Finding the pressure that gives NaIn2AgS4 (C2/m) a chosen band gap

We look for the pressure that brings the band gap of NaIn2AgS4 (C2/m) to 0.947 eV, with a tolerance of 0.008 eV, using PBEsol calculations in Quantum ESPRESSO. Calculations can only be run at the following settings: 0, 1, 2 and 3 GPa.

The first run, at 0 GPa, gives 0.843 eV. At the extreme setting the value is too low. With no setting further out to try, the search has to continue on the opposite side, and 2 GPa is the next candidate. Its result is 0.949 eV. As this falls within the tolerance, we stop the search, having made two runs in total.